The search concerned 12 crystals with the rock-salt structure. A Young's modulus of 527.22 GPa, with a tolerance of 20.00 GPa, was to be found, and the candidates were calculated one at a time at the AM05 level with VASP. The candidates are listed below together with their mean nearest-neighbour distance, taken from earlier calculations.

```
candidate	mean nearest-neighbour distance (Å)
TiAs	2.5588
LaN	2.6264
InN	2.3233
PbS	2.9609
LaP	2.9908
NaBr	2.9997
LaO	2.5476
LaS	2.9038
SnSe	2.9762
AlN	2.0212
YAs	2.8760
NbC	2.2203
```

The selection is guided by earlier results for crystals with the rock-salt structure, in which a larger mean nearest-neighbour distance mostly went with a lower Young's modulus. The first candidate was NaBr, for which a Young's modulus of 28.40 GPa was obtained. Since the last result was too low, a candidate with a smaller mean nearest-neighbour distance was taken. For AlN (2.0212 Å), 533.09 GPa was obtained. This crystal meets the tolerance and is recorded as the result of the search, which required two runs.